The question is this. At which strain along [0001] under uniaxial stress does the band gap of AlIn4P5 (R3m) reach 1.129 eV, within 0.010 eV? Calculations with vdW-DF-cx in SIESTA will answer it. The geometries were not relaxed with the same method. They had been relaxed with PBEsol in advance. The choice of setting is limited. A run can be made at -2, -1, 0, +1 and +2 % only.

At 0 %, the starting point, the value is 1.067 eV. The value is below the target. The direction to move is not yet known, so we try −2 %. The result is 1.167 eV. A straight line through the last two runs reaches the target at about −1.2 %. The nearest available setting is −1 %. It gives 1.131 eV. That value falls within the tolerance, and the search stops here.